A series of PBEsol calculations with Quantum ESPRESSO 7.5 was used to identify the pressure at which the volume per atom of ZrSiS4 (I4_1/amd) comes to 20.45 Å³, within 0.04 Å³. Calculations are available only at the following settings: 0, 1, 2 and 4 GPa.

The first run, at 0 GPa, gives 20.76 Å³. Because pressure lowers the volume per atom, a value that is too high indicates on which side the target lies. The next run was therefore made at 2 GPa and yielded 20.31 Å³. Drawing a straight line through the two most recent runs gives an estimate of about 1.4 GPa. The nearest setting available is 1 GPa, which yields 20.53 Å³. Between the neighbouring settings 1 GPa and 2 GPa, the computed values enclose the target of 20.45 Å³, yet both lie outside the tolerance. The best available result is therefore that of 1 GPa, 20.53 Å³. On linear interpolation, the target would be reached at approximately 1.4 GPa.